The task is to find the share of Ag replaced by Ni at which AlAg (R-3m) has a density of states near the Fermi level of 0.44 states/eV per atom, to within 0.01 states/eV per atom. The density of states near the Fermi level is calculated with PBEsol in FLEUR MaX-R8.1. The structures used here come from an earlier relaxation with PBE. The available settings are 0, 25, 50, 75 and 100 %, and no other values can be run.

The first run, at 100 %, gives 0.50 states/eV per atom. Next comes 50 %, which gives 0.40 states/eV per atom. It is chosen because the first run, made at the extreme setting, gave a value that was too high, so only settings on the opposite side are left to try.

A linear estimate based on the last two runs gives about 70 %. Running at the nearest setting, 75 %, yields 0.44 states/eV per atom. No more runs are needed, since this result is within the tolerance of the target.